We want to find, among 14 crystals of space group I-4m2 that contain oxygen, one with a density of 4.127 g/cm³ give or take 0.100 g/cm³. Each candidate is calculated in turn using MACE with MACE-MPA-0.

The table below lists the mean atomic mass of each candidate, which is already known.

| candidate | mean atomic mass (u) |
|---|---|
| Hf2TiNbO8 | 52.15 |
| YTaGe2O8 | 45.26 |
| Na2LaLuO4 | 52.98 |
| Mg2Zn3O5 | 32.47 |
| TaFeO4 | 50.13 |
| VFeO4 | 28.46 |
| Na2TiPbO4 | 45.63 |
| Sc2AsPO8 | 26.98 |
| MgZn2O3 | 33.84 |
| TaSi2BiO8 | 47.84 |
| ZrHfGe2O8 | 45.25 |
| TiSnO4 | 38.43 |
| ZrTiSi2O8 | 26.94 |
| InSnO4 | 49.59 |

Among crystals of space group I-4m2 that contain oxygen, a higher mean atomic mass has mostly gone with a higher density in earlier results, and the search uses this to choose candidates.

1. First up is InSnO4. The calculation gives a density of 5.428 g/cm³.
2. That is too high, so we move to a crystal with a lower mean atomic mass: TiSnO4, at 38.43 u. It gives 4.895 g/cm³.
3. Too high, so we pick a candidate with a lower mean atomic mass. MgZn2O3 has 33.84 u and gives 4.550 g/cm³.
4. The last two results, joined by a straight line, point to a mean atomic mass near 28.21 u. Running VFeO4, whose mean atomic mass of 28.46 u is the nearest among those left, gives 4.040 g/cm³.

This is the crystal we were looking for, and the search ends here.